At which pressure does the bulk modulus of InN (wurtzite) come to 149.1 GPa, within 1.0 GPa? We answered this with PBEsol calculations in Quantum ESPRESSO 7.5. Only 0, 1.5, 3 and 6 GPa are available as settings for the runs.

The first run, at 0 GPa, gives 136.1 GPa. The first run, at one end of the range of settings, gave a value below the target. All remaining settings lay on one side of it. We therefore ran 1.5 GPa next, which gave 142.9 GPa.

A straight line through the last two runs reaches the target at about 2.9 GPa. The nearest available setting is 3 GPa, which gives 149.7 GPa. The result is close enough to 149.1 GPa, so no further runs were needed.

Each run from the steps above is given in the table below, in the order performed.

```
pressure (GPa),bulk modulus (GPa)
0,136.1
1.5,142.9
3,149.7
```